Finding a target defect formation energy among oxygen vacancies

Using VASP 6.6.1 with PBE, candidates from 14 oxygen vacancies are calculated one by one until one has a defect formation energy of 5.82 eV within 0.10 eV. The maximum shift of a host atom of each candidate is known from earlier calculations, as listed below.

| candidate | crystal structure | defect | max. shift of a host atom (Å) |
|---|---|---|---|
| Zr3HfO8 | I-42m | O vacancy (next to 2 Zr), cell of 23 atoms | 0.11 |
| ZrHfSi2O8 | I-4m2 | O vacancy (site 2 of 2), cell of 35 atoms | 0.22 |
| Ba6SiGeO10 | I-42m | O vacancy (next to 1 Si), cell of 35 atoms | 0.12 |
| LuVO4 | I4_1/a | O vacancy, cell of 23 atoms | 0.24 |
| ZnH2O2 | – | O vacancy, sheet, cell of 34 atoms | 1.15 |
| GeSnO4 | I4_1md | O vacancy (next to 1 Ge and 2 Sn), cell of 35 atoms | 0.58 |
| BaZrO3 | I4/mcm | O vacancy (site 1 of 2), cell of 29 atoms | 0.04 |
| Ba2ZrHfO6 | P4/mmm | O vacancy (next to 1 Hf and 1 Zr), cell of 29 atoms | 0.03 |
| ZrHfGe2O8 | I-4 | O vacancy (site 1 of 2), cell of 23 atoms | 0.32 |
| MgV2O6 | C2/m | O vacancy (5-fold site), cell of 26 atoms | 0.37 |
| Ba2ZrSnO6 | P4/mmm | O vacancy (next to 2 Zr), cell of 29 atoms | 0.05 |
| MgTi2O5 | Cmcm | O vacancy (next to 2 Mg and 2 Ti), cell of 47 atoms | 0.29 |
| BeCo2O3 | Imm2 | O vacancy (next to 1 Be), cell of 29 atoms | 0.34 |
| AlCo2O4 | Imma | O vacancy (next to 2 Al and 2 Co), cell of 27 atoms | 0.17 |

The choice is guided by earlier results for oxygen vacancies: where the maximum shift of a host atom is larger, the defect formation energy is mostly lower. The first candidate is the O vacancy in Ba2ZrHfO6, and its defect formation energy comes out as 6.55 eV. Since the result exceeds the target, the O vacancy in ZrHfSi2O8 follows, with a larger maximum shift of a host atom of 0.22 Å, and yields 5.64 eV. From the last two results, a straight line points to a maximum shift of a host atom near 0.18 Å. Running the O vacancy in AlCo2O4, at 0.17 Å, gives 4.66 eV. This time the rule fails: the O vacancy in AlCo2O4 moves away from the target, so more than maximum shift of a host atom is at play. The search proceeds. Since the result falls short of the target, the O vacancy in BaZrO3 follows, with a smaller maximum shift of a host atom of 0.04 Å, and yields 6.37 eV. With the value too high, the O vacancy in Ba6SiGeO10 is tried next for its larger maximum shift of a host atom of 0.12 Å. Result: 5.67 eV. Drawing a straight line through the last two points suggests a maximum shift of a host atom of roughly 0.10 Å, so the O vacancy in Zr3HfO8 (0.11 Å) is next. It gives 5.81 eV. The search ends here, after six runs: this crystal meets the target, 5.82 eV.